The task is to find the biaxial strain in its plane at which ZrHf2Se4S2 (single layer) has an electron affinity of 4.75 eV, to within 0.01 eV. Calculations with HSE06@PBE, performed in GPAW, provide the answer. The calculations use structures that had previously been relaxed with PBE. Calculations can be carried out only at the following settings: -2, -1, 0, +1 and +2 %.

We begin at 0 % and obtain 4.67 eV. This lies below the target. A second run at -1 % is needed to establish the direction, and it gives 4.71 eV. The last two runs suggest, by a linear estimate, a setting of about -2.0 %. The closest one available is -2 %, and it yields 4.75 eV. This result lies within the tolerance of the target, and the search ends here.

The following table records each of the preceding runs, arranged in the order in which they were made.

```json
[
  {"strain (%)": 0, "electron affinity (eV)": 4.67},
  {"strain (%)": -1, "electron affinity (eV)": 4.71},
  {"strain (%)": -2, "electron affinity (eV)": 4.75}
]
```